Worked exercise: using PBE in GPAW, determine the share of Ga replaced by Al for which the lattice parameter a of GaInSe2 (single layer) equals 3.9321 Å to within 0.0010 Å. Only the settings 0, 33.3, 66.7 and 100 % can be computed. Intermediate values are not available.

At 66.7 % the calculation gives 3.9236 Å.

Too low so far. To learn which way the value moves, we add a run at 100 %, which yields 3.9117 Å.

A linear estimate from the last two runs puts the target at roughly 43 %. The nearest setting we can use is 33.3 %, and there the result is 3.9318 Å.

The value is now close enough to 3.9321 Å, and no further runs are needed.